## Matching a wanted minimum direct gap within crystals that contain gallium

Candidates: 12 crystals that contain gallium. Target minimum direct gap: 2.2 eV, within 0.2 eV. Method: PBEsol in VASP 6.6.1, one candidate at a time. Before these calculations, each structure was relaxed with PBE. Below, each candidate appears with its known mean atomic mass.

<table>
<tr><th>candidate</th><th>mean atomic mass (u)</th></tr>
<tr><td>Ga2CdO4 (spinel)</td><td>45</td></tr>
<tr><td>Ga3As2P (Cm)</td><td>65</td></tr>
<tr><td>GaInS3 (R-3)</td><td>56</td></tr>
<tr><td>GaIn2BiO6 (R3)</td><td>60</td></tr>
<tr><td>Sc3Zn2GaO8 (Cm)</td><td>33</td></tr>
<tr><td>ScAlGa2N4 (P-42m)</td><td>33</td></tr>
<tr><td>Al3GaO6 (R3)</td><td>25</td></tr>
<tr><td>Ga3InP4 (P-43m)</td><td>56</td></tr>
<tr><td>Al3Ga3Fe2 (P2/m)</td><td>50</td></tr>
<tr><td>LuSc3Al2Ga2O12 (R3)</td><td>35</td></tr>
<tr><td>Al2Ga3InN6 (Cm)</td><td>38</td></tr>
<tr><td>GaN (rock salt)</td><td>42</td></tr>
</table>

For crystals that contain gallium, mean atomic mass and minimum direct gap tend to move in opposite directions. Earlier results show a higher mean atomic mass mostly paired with a smaller minimum direct gap. This steers the choice. Candidate one is GaInS3. Result: 0.4 eV. The result falls short of the target. So the search moves to a lower mean atomic mass, picking GaN (42 u). The result is 2.4 eV. The result matches 2.2 eV. This crystal is the answer.